**Adjustment of biaxial strain in the (0001) plane to meet a density specification for Sm (hcp)**

The task is to locate the biaxial strain in the (0001) plane at which Sm (hcp) reaches a density of 7.37 g/cm³, with a tolerance of 0.01 g/cm³. Calculations were done with PBEsol in VASP 6.6.1. Runs are available only at -1.5, -1, -0.5 and 0 %.

At 0 %, the starting point, the result is 7.24 g/cm³.
So far the value is too low, and stretching a crystal usually lowers its density. On that basis -0.5 % is next. Outcome: 7.30 g/cm³.
On a linear estimate the target lies at about -1.08 %. Running at the nearest available setting, -1 %, yields 7.37 g/cm³.
The result meets the target (7.37 g/cm³) within tolerance. Search complete.